The lattice parameter c of Sc3Al2GaN6 (Cm) is to be brought to 7.6745 Å, within 0.0070 Å. The required share of N replaced by O is found by runs with r2SCAN, done in VASP. Calculations can be carried out at 0, 5.56, 8.33 and 16.67 %, and at no other settings.

The first run is made at 0 %. It gives 7.6973 Å. Too high a value was returned by the first run. That run had been made at an extreme setting. For this reason the remaining candidates all lie on one side, and 8.33 % is taken next. The result is 7.6909 Å. The step went the right way. It fell short, so 16.67 % is taken next. It gives 7.6574 Å. Between 8.33 % and 16.67 %, no further settings are available. The target of 7.6745 Å falls between their results, but neither is within the tolerance. The closer value, 7.6909 Å, is given by 8.33 %. By a straight line between the two results, the target would be reached at about 12.4 %.